The aim is to find the biaxial strain in the (0001) plane at which GaIn3Te2Se2 (P3m1) has a density of 5.45 g/cm³, within 0.01 g/cm³. The density is calculated with PBE+D3(BJ) in VASP. Calculations are available only at -1, -0.5, 0, +0.5 and +1 %.

A first calculation at 0 % gives 5.53 g/cm³.

So far the value is too high. The next setting, +1 %, is chosen on the side indicated by the fact that stretching a crystal usually lowers its density, and it gives 5.45 g/cm³.

The result lies within the tolerance, so the search stops here.